Among 11 crystals that contain calcium, which one has a mean nearest-neighbour distance of 3.1165 Å? The tolerance is 0.0400 Å. Candidates are calculated one after another with PBE+D3(BJ) in CP2K. For every candidate, the mean atomic mass is known in advance. It is listed below.

```json
[
  {"candidate": "CaZnAsI (Pmm2)", "mean atomic mass (u)": 76.82},
  {"candidate": "Ca2PI (R-3m)", "mean atomic mass (u)": 59.51},
  {"candidate": "SrCaSnPbO6 (Cm)", "mean atomic mass (u)": 54.96},
  {"candidate": "Ca6SiGeO2 (Imm2)", "mean atomic mass (u)": 37.32},
  {"candidate": "Ca2TeSe (P4/nmm)", "mean atomic mass (u)": 71.68},
  {"candidate": "CaHgCl4 (P-4m2)", "mean atomic mass (u)": 63.74},
  {"candidate": "CaAg (Cmcm)", "mean atomic mass (u)": 73.97},
  {"candidate": "Ca2Hg3Si (R-3m)", "mean atomic mass (u)": 118.34},
  {"candidate": "CaCO3 (R-3c)", "mean atomic mass (u)": 20.02},
  {"candidate": "CaMg (R-3m)", "mean atomic mass (u)": 32.19},
  {"candidate": "Ca4SbI5 (I4/mmm)", "mean atomic mass (u)": 91.66}
]
```

Earlier results indicate a rule for crystals that contain calcium. Those with a higher mean atomic mass mostly show a larger mean nearest-neighbour distance. The search relies on this rule.

1. The calculation for CaZnAsI comes first. It yields 2.6576 Å.
2. The result falls short of the target. So we choose Ca4SbI5, whose mean atomic mass is higher at 91.66 u. Its result is 3.0929 Å.

The tolerance is met by this crystal. The search took two runs in total.